**The shear modulus of crystals that contain molybdenum and a search for a set value**

Which of 13 crystals that contain molybdenum has a shear modulus of 62 GPa, within 3 GPa? We calculate the shear modulus for one candidate at a time, using SevenNet-0 in SevenNet.

The table below lists the volume per atom of each candidate. These values come from earlier calculations.

| candidate | structure | volume per atom (Å³) |
|---|---|---|
| TaNbMoP3 | R3 | 15.532 |
| NbCo10Mo | R-3 | 11.681 |
| WMo2N3 | C2/m | 10.266 |
| Mo2Si3Ge | Amm2 | 14.078 |
| ZrHfW2Mo2 | Imm2 | 18.501 |
| TaCo5IrMo | Amm2 | 12.338 |
| NbWMo2 | Heusler | 16.491 |
| AlPtMo6 | Pm-3 | 15.634 |
| HfMo3N4 | P-3m1 | 10.575 |
| IrRu2MoO8 | Pmmm | 11.171 |
| TaWMoN3 | P3m1 | 10.579 |
| TaMo | CsCl type | 16.931 |
| W2MoN3 | Imm2 | 10.389 |

The choice was guided by earlier results for crystals that contain molybdenum. In that group, those with a larger volume per atom mostly have a lower shear modulus.

Our first candidate is W2MoN3, with a calculated shear modulus of 97 GPa. That value is too high. We move to a larger volume per atom and take Mo2Si3Ge, whose volume per atom is 14.078 Å³. The result is 53 GPa. From the last two results, a straight line suggests a volume per atom near 13.323 Å³. We take TaCo5IrMo, whose volume per atom is 12.338 Å³. The result is 51 GPa. TaCo5IrMo did not behave as expected. Its result is further from the target. This shows that volume per atom is not the only factor. We keep searching. Since the result is too low, we look for a smaller volume per atom. IrRu2MoO8 has 11.171 Å³. Its result is 61 GPa. This is within the tolerance of the target. So this is the crystal we were looking for.